Among 12 crystals that contain iron, one with a Debye temperature of 534.7 K (tolerance 7.0 K) is sought. Each candidate is calculated in turn with MACE-MPA-0 in MACE. Each candidate's mean atomic mass is known beforehand and given below.

```
candidate    structure  mean atomic mass (u)
Fe3CoNi6Pt2         Pm                  80.7
FeCo2Ni2          C2/m                  58.2
Fe3Co4Pt5         Pmmm                 114.9
Fe2Pd3Pt2       I4/mmm                 117.3
Mn2FeNi4Pt        P4mm                  74.4
Mn2FeC6N6        P-31m                  21.5
Fe3Ni2            C2/m                  57.0
Fe6Co5Ni          Pmmm                  57.4
MnFe2Ni5          Cmmm                  57.5
In2Fe4Co          R-3m                  73.1
FeCoNi5Pd       P4/mmm                  64.3
GaFeBi2O6           R3                  64.0
```

For crystals that contain iron, earlier results link a higher mean atomic mass mostly to a lower Debye temperature. The next candidate is picked accordingly. The first candidate is Fe3CoNi6Pt2, with a Debye temperature of 408.7 K. Too low. Next is Fe6Co5Ni, whose mean atomic mass is lower (57.4 u). Result: 502.4 K. A straight line through the last two results puts the target at a mean atomic mass of about 49.4 u. Nearest among those left is Fe3Ni2 (57.0 u), which gives 402.1 K. Fe3Ni2 moves away from the target, so mean atomic mass is not the only factor. Continuing. To raise the result, the search moves to a lower mean atomic mass: Mn2FeC6N6, with 21.5 u, gives 539.4 K. So this crystal is the one sought.